Calculations with PET-MAD-S 1.6 in UPET 0.3.1 determine the density of 12 crystals of space group P4/mmm, one at a time, until one comes to 2.62 g/cm³, within 0.20 g/cm³.

Below, each candidate is listed with its known mean atomic mass.

\begin{tabular}{lr}
\hline
candidate & mean atomic mass (u) \\
\hline
K2AlF5 & 25.0 \\
CaSn3Se2S2 & 77.3 \\
InTlSeS & 107.6 \\
TaAl4W & 78.8 \\
RbTlPb2I6 & 146.6 \\
Ga2TeSe & 86.5 \\
Sc2PBr & 50.2 \\
LaIn5Ir & 129.3 \\
Al5CuMo2 & 48.8 \\
Au2PdBi & 177.3 \\
InTl & 159.6 \\
La2AlRuO6 & 50.2 \\
\hline
\end{tabular}

Earlier results for crystals of space group P4/mmm show that those with a higher mean atomic mass mostly have a higher density. This trend guided the choice of candidates.

1. The first candidate is TaAl4W, with a density of 8.46 g/cm³.
2. Since the value is above the target, K2AlF5 is chosen for its lower mean atomic mass of 25.0 u. Its result is 2.59 g/cm³.

The search ends with this crystal, which meets the target of 2.62 g/cm³ after two runs.